### Matching a set bulk modulus within a group of crystals that contain phosphorus

Goal: a bulk modulus of 214.68 GPa ± 4.00 GPa among 11 crystals that contain phosphorus. Candidates are calculated one by one (LDA, VASP 6.6.1). From earlier calculations, the candidates have the following volumes per atom.

```
candidate	volume per atom (Å³)
AlGa4P5 (R3m)	19.741
Al4AsP3 (Amm2)	20.709
AsPI6 (R3)	33.238
AlIn4As2P3 (R3m)	24.843
In2BAsP2 (Imm2)	20.315
AgPN2 (I-42d)	10.623
Ga3SbP2 (P3m1)	22.227
Ga3As2P (P3m1)	21.242
Y4AsPS3 (P-6m2)	23.534
BP (wurtzite)	11.380
Al3AsP2 (P3m1)	20.906
```

In earlier results for crystals that contain phosphorus, volumes per atom and bulk moduli mostly move in opposite directions, a larger volume per atom going with a lower bulk modulus. This guides the choice. The first run, for AlGa4P5, gives 90.00 GPa. Too low, hence AgPN2, with volume per atom 10.623 Å³, which is smaller. It gives 216.65 GPa. This matches 214.68 GPa within the tolerance, so this crystal is the one looked for.